Locating a wanted density among crystals of space group I4/mmm

The density of 12 crystals of space group I4/mmm is calculated one by one with r2SCAN in VASP until one comes within 0.40 g/cm³ of 2.04 g/cm³. The mean atomic mass of each candidate is already known and is listed below.

| candidate | mean atomic mass (u) |
|---|---|
| SrMg2O3 | 31 |
| RhIr2B2 | 102 |
| Li | 7 |
| Al2Ru | 52 |
| Li2Rh | 39 |
| BaBe3 | 41 |
| Pb | 207 |
| TiAl3 | 32 |
| HBr | 40 |
| Be | 9 |
| Ba2Be | 95 |
| LaZn2Re2 | 128 |

In earlier results for crystals of space group I4/mmm, a higher density is mostly found together with a higher mean atomic mass. This helps in picking the next candidate.

The search starts with LaZn2Re2, which gives a density of 11.69 g/cm³. This is above the target, and Li is chosen next for its lower mean atomic mass of 7 u. It yields 0.61 g/cm³. According to a straight line through the last two results, a mean atomic mass of about 23 u should meet the target. The closest of the remaining crystals is SrMg2O3, with 31 u, which gives 4.07 g/cm³. The last two results, joined by a straight line, point to a mean atomic mass of about 17 u. Running Be (9 u), the nearest remaining, gives 1.90 g/cm³. With this, the search has found the crystal it was looking for after four runs.